Among 11 point defects in crystals that contain antimony, a crystal with a change in volume per atom of -4.761 %, within 0.200 %, is sought. Candidates are calculated one after the other with PBEsol in VASP 6.6.1. The following table lists the distance to the site's neighbours of the candidates, taken from earlier calculations.

```
candidate     crystal structure                                            defect  mean distance to neighbours (Å)
Ga2In2Sb3P                  R3m                                           8.33% S                           2.5372
Ga2In3Sb3As2                 Cm                        Se-doped, cell of 30 atoms                           2.6722
K5CuSb2                    R-3m  25% Pb, +1.2% biaxial strain in the (0001) plane                           2.9440
In2SbP                    P-4m2                        Si-doped, cell of 32 atoms                           2.5605
CaZn2Sb2                  P-3m1                        As-doped, cell of 30 atoms                           2.5528
Y2CoAgSb2                   R3m                                          14.3% Pt                           2.8222
Cu2Sb                    P4/nmm                        Ni-doped, cell of 24 atoms                           2.6329
AlIn3SbAsP2                  Pm                                          16.7% Zn                           2.4968
FeSb                       Cmcm                        Si-doped, cell of 32 atoms                           2.4513
Cu3SbSe4                  I-42m                        Zn-doped, cell of 32 atoms                           2.4554
InSb                zinc blende                         N-doped, cell of 32 atoms                           2.2382
```

In choosing candidates, use is made of earlier results for point defects in crystals that contain antimony, in which a larger change in volume per atom was mostly found where the distance to the site's neighbours was larger. A first calculation was made for Y2CoAgSb2 with 14.3% Pt, giving -0.203 %. Since the result was too high, Si-doped FeSb was chosen next for its smaller distance to the site's neighbours of 2.4513 Å. A value of -1.503 % was obtained. That is too high, so the next candidate should have a smaller distance to the site's neighbours: N-doped InSb, with a distance to the site's neighbours of 2.2382 Å. It gives -4.881 %. The result matches the target, -4.761 %, and this crystal is accepted. The search is completed after three runs.